For VH2 (fluorite), the mean nearest-neighbour distance depends on the biaxial strain in the (001) plane. Using r2SCAN in the unnamed code, we search for the biaxial strain in the (001) plane that gives 1.8092 Å, within 0.0005 Å. Consider only -1.5, -1, -0.5 and 0 %, since runs at any other setting are not possible here.

The run at 0 % returns 1.8131 Å.

With the value too high, the next setting is chosen on the side indicated by the fact that stretching a crystal usually moves its atoms apart. This is −0.5 %, and the result is 1.8094 Å. The value 1.8094 Å at −0.5 % satisfies the condition. The search ends after two runs.